The question here is which of 13 crystals that contain lutetium has a mean nearest-neighbour distance of 2.502 Å, within 0.020 Å. The mean nearest-neighbour distance is calculated with PET-OMat-S+D3(BJ) in UPET, for one candidate at a time. The candidates are listed below together with their mean atomic mass, which is known already.

```
candidate             mean atomic mass (u)
Lu2SeS2 (P-3m1)                      98.61
LuScAlN3 (Imm2)                      48.15
LuN (rock salt)                      94.49
LuAgTeSe (R3m)                      122.35
LuCuPI (P3m1)                        99.10
LuAlO3 (C2/m)                        49.99
LuNiP (half-Heusler)                 88.21
LaLuAl2O6 (P-3m1)                    46.38
LuScCl6 (R3)                         54.08
La2LuAl3O9 (Cmmm)                    45.18
LuCrO3 (Pnma)                        54.99
Lu2O3 (P-3m1)                        79.59
LuCuIN (P3m1)                        94.86
```

Previous calculations on crystals that contain lutetium indicate that the mean nearest-neighbour distance is mostly larger where the mean atomic mass is higher. This relation, limited to crystals that contain lutetium, is used to choose the next candidate. For the first candidate, LuAgTeSe, the mean nearest-neighbour distance is found to be 2.864 Å. The value is above the target, and the next candidate is therefore LuNiP, whose mean atomic mass of 88.21 u is lower. Its result is 2.501 Å. That agrees with 2.502 Å within the tolerance, so this crystal is the one we were looking for.